Finding the biaxial strain in the (0001) plane that gives Zr2NCl (P-6m2) a set density of states near the Fermi level

Goal: a density of states near the Fermi level of 0.45 states/eV per atom ± 0.01 states/eV per atom for Zr2NCl (P-6m2), by varying the biaxial strain in the (0001) plane. Calculations: LDA, Elk. Structures: relaxed with PBE before these calculations. Only the settings -1.2, 0, +1.2 and +2.4 % are available for runs.

The run at 0 % comes out at 0.37 states/eV per atom. Too low, and one run shows no direction, so a second run follows at +1.2 %: 0.40 states/eV per atom.

The last two runs, joined by a straight line, point to about +3.2 %. At +2.4 %, the closest available, the result is 0.45 states/eV per atom. The answer is +2.4 %, where the value is 0.45 states/eV per atom, found in three runs.